The maximum zone-centre phonon frequency without LO shift of crystals of space group P2/m that contain silicon and a search for a set value

We search 10 crystals of space group P2/m that contain silicon for a maximum zone-centre phonon frequency without LO shift of 359.0 cm⁻¹, allowing 3.0 cm⁻¹. One candidate at a time is calculated with PET-OMat-S in UPET 0.3.1.

Before the search, the bulk modulus of each candidate is known from previous calculations, as listed below.

```
candidate     bulk modulus (GPa)
CoPdRu2Si8                 152.8
Hf4Si3Ge                   118.1
CoNiW2Si8                  166.2
Nd2Fe3Ru3Si4               142.5
CoNi2RuSi8                 159.7
TiTaPt2Si4                 159.3
W2Si3Ge                    201.3
Lu2Fe3Ru3Si4               160.2
CoNiMo2Si8                 156.2
Cd2Au3Pd2Si3               104.3
```

For crystals of space group P2/m that contain silicon, earlier results link bulk modulus and maximum zone-centre phonon frequency without LO shift: where the bulk modulus is higher, the maximum zone-centre phonon frequency without LO shift is mostly higher. This trend guides the choice. The first candidate is TiTaPt2Si4, with a maximum zone-centre phonon frequency without LO shift of 392.3 cm⁻¹. The value exceeds the target. A crystal with a lower bulk modulus is next, Nd2Fe3Ru3Si4 with 142.5 GPa, and it gives 427.7 cm⁻¹. The result for Nd2Fe3Ru3Si4 moved away from the target, against the rule of thumb. So the bulk modulus is not all that counts, and the search goes on. To bring the value down toward the target, Cd2Au3Pd2Si3 was taken next for its lower bulk modulus of 104.3 GPa. The result was 360.4 cm⁻¹. Its value matches the target of 359.0 cm⁻¹ within the tolerance, so this is the crystal we were looking for.